Tuning the strain normal to the plane of Ru (fcc) by biaxial strain in the (111) plane

To pin down the biaxial strain in the (111) plane at which Ru (fcc) had a strain normal to the plane of -0.26 %, within 0.05 %, a series of r2SCAN runs was made in VASP 6.6.1. Only a fixed set of settings was available for the simulations: -1, -0.5, +0.5 and +1 %.

A first calculation at -1 % yielded 0.54 %. The value so far was too high. Since a crystal that is stretched in a plane usually gets thinner across it, the next run used -0.5 %, which gave 0.27 %.

According to a linear estimate from the last two points, the target lay at about +0.48 %. The run at +0.5 %, the nearest setting, gave -0.27 %. This matched -0.26 % closely enough, and the search was complete.